**Finding the right minimum direct gap among crystals of space group P-6m2**

Among 10 crystals of space group P-6m2, is there one whose minimum direct gap comes to 0.441 eV, within 0.050 eV? The minimum direct gap of each candidate is worked out in turn, using LAK in VASP 6.6.1. Each structure had first been relaxed with PBE+D3(BJ), a separate method from that used for the calculations themselves.

The mean atomic mass of each candidate is already known, and is listed below.

```
candidate  mean atomic mass (u)
AlB5N6                       14
GaTlSe2                     108
WMo3S8                       61
WMoSe2S2                     84
WSnS4                        72
WMoTe2Se2                   115
MoSnS4                       57
WSeS                         98
W3MoSe8                     107
GaSe                         74
```

Previous results for crystals of space group P-6m2 suggest a useful rule: where the mean atomic mass is higher, the minimum direct gap is mostly smaller. The search makes use of this. Beginning with AlB5N6, we obtain a minimum direct gap of 3.353 eV. Too high, so we turn to a higher mean atomic mass, choosing GaTlSe2 (108 u), which gives 0.411 eV. That settles it: this is the crystal that meets the target of 0.441 eV.